**The change in volume per atom of Fe2NiSi (F-43m) as a function of pressure, with a search for a target value**

Using PBEsol in VASP 6.6.1, I searched for the pressure that gives Fe2NiSi (F-43m) a change in volume per atom of −2.03 %, within 0.30 %. Only the settings 5, 10, 15 and 20 GPa can be calculated here.

The first run, at 15 GPa, gives −5.82 %. That is too low, and from one run I cannot tell which way to go, so I make a second run at 20 GPa. It gives −7.38 %. A linear estimate from the last two runs puts the target near 2.9 GPa, so I run at 5 GPa, the closest available setting. It gives −2.17 %. With this, the search is done. The result is within the tolerance, and it took three runs.